A crystal with a target bulk modulus from a set of crystals of two elements

Which of 9 crystals of two elements has a bulk modulus of 243 GPa within 9 GPa is determined by AM05 calculations in SIESTA, one candidate at a time.

Earlier calculations give the mean nearest-neighbour distance of each candidate, listed below.

```
candidate           mean nearest-neighbour distance (Å)
ZrN (rock salt)                                   2.279
Fe3Au (Cu3Au type)                                2.623
TiO (Pm-3m)                                       2.021
TiC (rock salt)                                   2.147
PbS (rock salt)                                   2.978
HfC (rock salt)                                   2.302
LiCd (Fd-3m)                                      2.863
ZrC (rock salt)                                   2.334
GaSb (zinc blende)                                2.668
```

In crystals of two elements, earlier results link a larger mean nearest-neighbour distance mostly to a lower bulk modulus. This trend guides which candidate comes next.

The bulk modulus of TiC, the first candidate, comes out as 272 GPa. The value is above the target. A candidate with a larger mean nearest-neighbour distance, ZrN at 2.279 Å, gives 270 GPa. Too high, so we move to a larger mean nearest-neighbour distance: HfC, with 2.302 Å, gives 255 GPa. The result is too high. Next is ZrC, whose mean nearest-neighbour distance is larger (2.334 Å), giving 237 GPa. This lies within tolerance, so this crystal is the one sought.